## Searching among crystals that contain indium for a given Drude plasma energy

The task was to find which of 10 crystals that contain indium had a Drude plasma energy of 6.00 eV, within 0.30 eV. The Drude plasma energy was calculated with PBE in VASP for one candidate at a time.

The following table gives the volume per atom of the candidates, which had been calculated earlier.

| candidate | structure | volume per atom (Å³) |
|---|---|---|
| In3Ag | P4/mmm | 24.27 |
| ScIn3 | Cu3Au type | 23.40 |
| Li2InAg | F-43m | 17.96 |
| YInCu2 | Heusler | 18.43 |
| In3NiCu | P3m1 | 19.04 |
| In2Ni3Au | P-3m1 | 15.12 |
| In2AsN | R3m | 22.24 |
| TaInCoRu | P4mm | 15.74 |
| InSn3 | I4/mmm | 27.87 |
| InSb | CsCl type | 27.55 |

The choice was guided by earlier results for crystals that contain indium, in which a larger volume per atom was mostly found together with a higher Drude plasma energy. The first calculation was for TaInCoRu, and the result was 2.77 eV. Since the result was below the target, I moved to a larger volume per atom and took ScIn3 (23.40 Å³). This gave 6.08 eV. This was the crystal that was being looked for, so the search ended.